Target: density of 7.8 g/cm³ (tolerance 0.3 g/cm³). Candidates: 10 crystals that contain nitrogen. Method: MACE-MPA-0, MACE 0.3.16, one candidate per run.

Mean atomic mass is already known for each candidate:

| candidate | structure | mean atomic mass (u) |
|---|---|---|
| Zr2HfN3 | Pmmn | 67 |
| ZrMo3N4 | P2/m | 54 |
| TaNb2CN2 | P3m1 | 68 |
| TiTaNb5N7 | Cm | 57 |
| Nb4MoC2N3 | P-6m2 | 53 |
| GaInN2 | P4/mmm | 53 |
| Ti2SiGeN4O2 | P1 | 28 |
| NiPb2N2 | I4/mmm | 100 |
| Ti4Ta4CN7 | Amm2 | 64 |
| AlB3P2N2 | Cm | 19 |

The choice of the next candidate follows a trend seen in earlier results for crystals that contain nitrogen: a higher mean atomic mass mostly comes with a higher density.

First calculated: Ti2SiGeN4O2, with a density of 3.1 g/cm³. Below target. A candidate with a higher mean atomic mass is taken: TaNb2CN2, mean atomic mass = 68 u, giving 10.1 g/cm³. A straight line through the last two results puts the target at a mean atomic mass of about 55 u. Of the candidates left, ZrMo3N4 comes nearest, at 54 u, and it gives 8.5 g/cm³. The value is too high. Nb4MoC2N3, whose mean atomic mass is lower at 53 u, is calculated next and gives 8.1 g/cm³. This crystal is the one that was looked for.